I looked for the pressure at which the volume per atom of Ta2O5 (I4/mmm) reaches 18.68 Å³, within 0.04 Å³, by calculating it with PBE in VASP 6.6.1. Only 0, 1.5, 3, 4.5 and 6 GPa can be used as settings.

I started at 6 GPa, which gives 18.49 Å³.

At this point the result was too low. It is known that pressure lowers the volume per atom, so the next run used 4.5 GPa and gave 18.68 Å³. This is within the tolerance of the target, so I stopped the search here.